**A survey of single layers for a target ionisation energy**

Which of 13 single layers attains an ionisation energy of 5.0 eV, within a tolerance of 0.2 eV? Candidates are calculated in turn, at the r2SCAN+D4 level in VASP 6.6.1.

Earlier calculations give the band gap of each candidate, as listed in the table below.

| candidate | band gap (eV) |
|---|---|
| Bi2Te3 | 1.29 |
| Cs2O | 0.91 |
| InS | 2.30 |
| Sb2Te3 | 0.91 |
| Sb2AsPSe8 | 0.73 |
| Sb2Se3 | 0.77 |
| GaSe | 2.54 |
| CdCl2 | 4.67 |
| Bi2Sb2Te3Se3 | 0.90 |
| Tl2O | 1.23 |
| Sb2S3 | 0.93 |
| Rb2O | 0.47 |
| GaP | 1.98 |

For single layers, previous results indicate that the ionisation energy tends to be higher when the band gap is larger. This tendency informs which candidate is tried.

Starting with Rb2O, one obtains an ionisation energy of 1.4 eV.

The value lies below the target, and GaSe, whose band gap of 2.54 eV is larger, is tried next. The result is 6.1 eV.

Joining the last two results by a straight line suggests a band gap near 2.06 eV. Among those left, GaP (1.98 eV) is the nearest and gives 5.5 eV.

The two most recent results, taken as lying on a straight line, indicate a band gap of approximately 1.51 eV. Bi2Te3, with 1.29 eV, is closest to this and yields 5.6 eV.

Contrary to the rule of thumb, Bi2Te3 has moved away from the target, and so the band gap cannot be the only factor. We carry on with the remaining candidates. As the result exceeds the target, the next candidate should have a smaller band gap. Sb2Te3, with 0.91 eV, yields 5.1 eV.

The target of 5.0 eV is matched to within the tolerance, and the search among the crystals stops here.